Sought: the biaxial strain in the (001) plane that brings the density of NbWAsP3 (Cm) to 7.764 g/cm³, within 0.020 g/cm³. Each run uses rev-vdW-DF2 in CP2K 2026.2. The choice is limited to -1.2, 0, +1.2 and +2.4 %, since calculations are possible at these settings and at no others.

The search begins at +1.2 %, with a result of 7.533 g/cm³. It is known that stretching a crystal usually lowers its density. Because the current value is too low, the next run used 0 % and obtained 7.638 g/cm³. By a straight line through the last two runs, the target lies at about -1.4 %. Taking the nearest setting, -1.2 %, the result is 7.752 g/cm³. This is within the tolerance. The search is complete after three runs.